Which of 11 crystals of space group C2/m has a Fermi velocity of 6.335 ×10⁵ m/s, within 0.200 ×10⁵ m/s? We calculate the Fermi velocity candidate by candidate with PBEsol in VASP 6.6.1. For each candidate, the volume per atom is known from earlier calculations. The table lists these values.

```
candidate  volume per atom (Å³)
TaNbW2                   16.498
InAs                     21.902
Al2WMo                   15.009
FeCo2Ni                  10.694
MnCoPd2                  13.419
Mn2CoIr                  11.288
NbRe2Mo                  15.388
Co2NiPt                  11.740
NiAu                     13.672
TaNbMo2                  16.327
CoCu3                    11.087
```

Earlier results for crystals of space group C2/m show that those with a larger volume per atom mostly have a higher Fermi velocity. This guides the choice of the next candidate.

The first candidate is TaNbW2, and its Fermi velocity comes out as 6.600 ×10⁵ m/s. The result lies above the target. We move to a smaller volume per atom and choose TaNbMo2 (16.327 Å³), which yields 6.682 ×10⁵ m/s. Against the rule of thumb, TaNbMo2 takes us further from the target, so the volume per atom alone does not decide. The search goes on. Since the result is too high, we go to a smaller volume per atom: Al2WMo, at 15.009 Å³, gives 6.466 ×10⁵ m/s. This crystal matches the target of 6.335 ×10⁵ m/s, and the search stops after three runs.